Exercise: which of 11 crystals with the half-Heusler structure has a lattice parameter a of 6.85 Å, within 0.03 Å? The lattice parameter a is calculated with r2SCAN in VASP, one candidate at a time. For every candidate we already know the mean atomic mass. The table gives it.

| candidate | mean atomic mass (u) |
|---|---|
| CaTlBi | 151.15 |
| NbFeBi | 119.24 |
| TiRuTe | 92.18 |
| HfRuTe | 135.72 |
| NbGaPt | 119.24 |
| LaPtSb | 151.92 |
| YAuSn | 134.86 |
| ZrRuTe | 106.63 |
| MgPtSb | 113.72 |
| AlCoNi | 48.20 |
| MgAgBi | 113.72 |

Among crystals with the half-Heusler structure, a higher mean atomic mass mostly goes with a larger lattice parameter a. This is known from earlier results, and it guides our choice.

1. For YAuSn, the first candidate, we get 6.70 Å.
2. We are too low. A crystal with a higher mean atomic mass should help. HfRuTe has 135.72 u and gives 6.26 Å.
3. The value for HfRuTe went away from the target. The mean atomic mass is clearly not the only factor. The search continues. We are too low. A crystal with a higher mean atomic mass should help. LaPtSb has 151.92 u and gives 6.84 Å.

This matches the target of 6.85 Å, so this crystal is the answer.